This study seeks the biaxial strain in the (0001) plane that brings the volume per atom of GeBi2I2 (R-3m) to 33.08 Å³, within 0.10 Å³, by means of PBE+D3(BJ) calculations with CP2K. In the present work, only the settings -2.4, -1.2, 0, +1.2 and +2.4 % were accessible to calculation.

The search starts at 0 % and returns 34.02 Å³. The value obtained so far is too high. Since stretching a crystal usually gives it more volume, the next run used -2.4 %, which gave 33.03 Å³.

This value lies within the tolerance, and the search therefore ends after two runs. From the interpolated results, exactly 33.08 Å³ corresponds to a setting of about -2.28 %.